We seek, among 9 crystals that contain gallium, a crystal whose Young's modulus equals 89.2 GPa to within 3.0 GPa. Each candidate is computed in turn with MACE-MPA-0 in MACE.

For each candidate, the volume per atom from earlier calculations is shown below.

```
candidate,volume per atom (Å³)
Sc2Ga5InN8 (P-42m),12.88
Al4Ga (I4/mmm),16.73
Al3GaIn3Sb7 (R3m),32.45
GaTlSeO (Pmm2),23.24
AlGaIn2S6 (P-6m2),21.21
Ti2GaCu (I4/mmm),15.16
YGa2 (P6/mmm),21.16
ScGaCu2O4 (P-3m1),12.42
AlGa4Sb5 (Imm2),29.82
```

Within crystals that contain gallium, previous results link a larger volume per atom mostly to a lower Young's modulus. The next candidate is chosen with this in mind.

1. The calculation for Al4Ga comes first and returns 56.6 GPa.
2. A smaller volume per atom is needed, and ScGaCu2O4 (12.42 Å³) is calculated next, returning 122.3 GPa.
3. The linear estimate for volume per atom is about 14.59 Å³. Of the remaining candidates, Ti2GaCu (15.16 Å³) is nearest and returns 122.2 GPa.

Combining the completed calculations with the search criterion places the volume per atom of the sought crystal between 15.16 Å³ and 16.73 Å³. None of the untested candidates lies within this window. Among the crystals computed so far, Al4Ga came closest, with 56.6 GPa.